The task is to find a crystal with a mean nearest-neighbour distance of 2.54 Å among 11 crystals of space group P6_222. A result within 0.05 Å counts. We run PET-MAD-S 1.6 in UPET 0.3.1, one candidate at a time. Each candidate's mean atomic mass is known in advance. The table gives it:

| candidate | mean atomic mass (u) |
|---|---|
| WSn2 | 140.42 |
| WSi2 | 80.00 |
| SnO2 | 50.24 |
| TiO2 | 26.62 |
| CO2 | 14.67 |
| SiO2 | 20.03 |
| BeF2 | 15.67 |
| NbGa2 | 77.45 |
| MoSn2 | 111.12 |
| GeO2 | 34.88 |
| TaSi2 | 79.04 |

Among crystals of space group P6_222, a higher mean atomic mass mostly goes with a larger mean nearest-neighbour distance. This guides our choice. First up: WSn2. We get a mean nearest-neighbour distance of 2.89 Å. Too high, so the next pick has a lower mean atomic mass. That is MoSn2, at 111.12 u, and it comes out at 2.88 Å. Above the target, so the next candidate should have a lower mean atomic mass. WSi2, at 80.00 u, gives 2.56 Å. This crystal meets the target, 2.54 Å, and we stop after three runs.